Using PBE in Quantum ESPRESSO 7.5, we search for the pressure at which GaInO3 (I4/mcm) has a lattice parameter a of 5.431 Å, to within 0.010 Å. Calculations are available only at 0, 3, 6, 9 and 12 GPa.

The first run, at 0 GPa, gives 5.545 Å. It is known that pressure usually shortens the lattice parameters. As the result was too high, the search moved to 6 GPa and obtained 5.431 Å. This result lies within the tolerance, which ends the search after two runs.